We search for the pressure that brings the change in volume per atom of TiSiO4 (I4_1md) to -2.4 % within 0.1 %, using PBE in VASP. Runs are available at 1.5, 3, 4.5 and 6 GPa and at no other setting.

The first run, at 4.5 GPa, gives -1.9 %. This is too high, and one run does not show which way to go, so we try 6 GPa next. It gives -2.5 %. This is within the tolerance, so the search ends.